Finding a target band gap among crystals of space group F-43m

13 crystals of space group F-43m. Looking for a band gap of 3.90 eV (within 0.20 eV). One calculation per candidate, r2SCAN in GPAW. Structures were relaxed beforehand with a different method, PBEsol. Mean atomic mass is already known for every candidate. Listed below.

```
candidate    mean atomic mass (u)
BaCaZrTiO6                  41.25
ReTeS                      115.29
ZnAl4CdO8                   29.55
CsTlSnCl6                   74.30
TaIrWMo                    163.24
SiCO4                       17.35
Li2CuSb                     49.80
KLaZrNbO6                   45.81
Mg4SiGeO8                   23.28
CsRbInAgBr6                 92.05
BaSrHfPbO6                  70.66
Li2AuSb                     83.15
MgCuPdSn                    78.25
```

Earlier results on crystals of space group F-43m: as the mean atomic mass rises, the band gap mostly falls. A higher mean atomic mass usually means a smaller band gap. This guides which candidate to try. Started with TaIrWMo. Got 0.00 eV. Under target, so lower mean atomic mass next. Candidate CsRbInAgBr6, mean atomic mass 92.05 u. Result: 0.54 eV. Too low a result points to a lower mean atomic mass, and ZnAl4CdO8, at 29.55 u, is calculated next, yielding 3.88 eV. This crystal is the one we wanted. Search done after three runs.